Target: a formation energy of −1.3632 eV/atom for MgZn5O6 (Cm), within 0.0300 eV/atom, reached by adjusting the share of Zn replaced by Cd. Each run is a PBE+D3 calculation in CP2K. Only the settings 0, 40, 60 and 100 % can be used for runs.

At 60 %, the first result is −1.4166 eV/atom.

This lies below the target. For a second point, the run at 100 % gives −1.2885 eV/atom. No setting meets the target. The results for the neighbouring settings 60 % and 100 % bracket −1.3632 eV/atom, yet both fall outside the tolerance. 60 % comes closest, at −1.4166 eV/atom. A straight line between the two results reaches the target near 77 %.